Calculations with MS2 in GPAW 26.7.0 are used to determine the biaxial strain in the (001) plane at which Si2GeSn (P-4m2) attains an in-plane stress of 2.4 GPa, to within 0.3 GPa. It should be kept in mind that the available settings are restricted to -2, -1, +1 and +2 %, and no calculation can be performed between or beyond them.

The search opens with a run at +1 %, which gives 1.3 GPa.
It is known that more stretching needs more tensile stress. With the current value too low, this fixes the side on which the search must continue, and the run with +2 % returned 2.5 GPa.
The result falls within the tolerance of the target, and the search is complete after two runs.
Interpolating between the runs, one would reach exactly 2.4 GPa at about +1.92 %.